We want the strain along [100] under uniaxial stress at which the volume per atom of NbPO5 (Pnma) comes to 15.105 Å³, give or take 0.010 Å³. Calculations with PET-OMat-S+D3(BJ) in UPET should tell us. For this study, runs are limited to -2, -1, 0, +1 and +2 %, with nothing in between.

Starting point: 0 %, which gives 15.004 Å³.

So far the result is too low. We know that stretching a crystal usually gives it more volume, so that points to +1 % as the next setting. It gives 15.053 Å³.

From the last two runs, a linear estimate lands at about +2.1 %. The closest setting we can use is +2 %. Result: 15.100 Å³.

That result is within the tolerance, which wraps up the search after three runs.